The pressure at which Pb5SeS4 (I4/mmm) reaches a target change in volume per atom

The aim here is to find the pressure that gives Pb5SeS4 (I4/mmm) a change in volume per atom of -7.679 % within 0.300 %. All calculations were done with LDA in VASP. Only 1.5, 3, 4.5 and 6 GPa can be used as settings.

A first run at 3 GPa results in -4.341 %. This is above the target, and a single run does not show which way to go, so I made a second run at 1.5 GPa. It gives -2.339 %. A linear estimate from the last two points gives about 5.5 GPa, so I chose the nearest available setting, 6 GPa. This yields -7.865 %. This is within the tolerance of the target, so I stopped the search here.